### Target uniaxial stress of Y (hcp): scan over strain along [11-20] under uniaxial stress

At which strain along [11-20] under uniaxial stress does the uniaxial stress of Y (hcp) come to -1.03 GPa, within 0.10 GPa? Runs with r2SCAN in GPAW 26.7.0 were made to find out. Runs were possible only at the following settings: -1.5, -0.75, +0.75 and +1.5 %.

The run at -0.75 % came first and gave -0.49 GPa. The value so far was too high. Since more stretching needs more tensile stress, the next run used -1.5 %, which gave -0.99 GPa. The value lay within the tolerance, which ended the search.